The aim is a density of 6.61 g/cm³ for CdSnO3 (C2/m), within 0.01 g/cm³. The biaxial strain in the (010) plane required is searched for with PBE in VASP. No settings other than -3, -2, -1 and 0 % were considered in the runs.

The search is started at −2 %, which gives 6.52 g/cm³. So far the value is too low. −3 % is tried next, since stretching a crystal usually lowers its density. It gives 6.61 g/cm³. The target is thus met within the tolerance after two runs.